Which of the films with (100) faces meets the ionisation energy requirement

Goal: pick, from 12 films with (100) faces, a crystal with an ionisation energy of 5.67 eV within 0.10 eV. The ionisation energy comes from LDA runs in GPAW, one candidate at a time. The crystal structures come from an earlier relaxation with PBE. Earlier calculations supply the band gap for every candidate. The table collects these values.

```
candidate	crystal structure	film	band gap (eV)
Te5Se(100)	C2	5.8 Å	0.2
ZrHfO4(100)	Pmmn	7.2 Å	3.5
Al2SbAs(100)	P-4m2	19.1 Å	0.6
HfTiO4(100)	I-4m2	7.8 Å	2.9
Sr3Cd3Ge3Te8S4(100)	–	13 Å, S at the surface	0.7
Si(100)	C2/m	10.4 Å, H-capped	1.1
Ga2InAsP2(100)	–	8 Å, As at the surface	1.2
CO2(100)	P4_12_12	6.1 Å	4.8
SiGeO4(100)	Cmmm	12.3 Å	2.5
AlGaWO6(100)	P-42_1m	9.2 Å	1.3
Al3Ga2As5(100)	Imm2	6.1 Å	0.3
Al2GaP3(100)	I-4m2	3.9 Å	2.1
```

Among films with (100) faces, those with a larger band gap mostly have a higher ionisation energy, according to earlier results. We use this to choose the next candidate.

The first candidate is ZrHfO4(100), with an ionisation energy of 6.31 eV.

Above target. Next comes HfTiO4(100), with a smaller band gap (2.9 eV), and the result is 7.21 eV.

The value for HfTiO4(100) goes the wrong way despite its band gap. The rule of thumb has limits, and the search carries on. To bring the value down, we pick a crystal with a smaller band gap, AlGaWO6(100) at 1.3 eV. It gives 7.86 eV.

The result for AlGaWO6(100) moves away from the target, against the rule of thumb, so band gap is not the only factor. The search continues. To bring the value down, we pick a crystal with a smaller band gap, Te5Se(100) at 0.2 eV. It gives 5.71 eV.

The result lies within the tolerance, so this is the crystal we look for, found after four runs.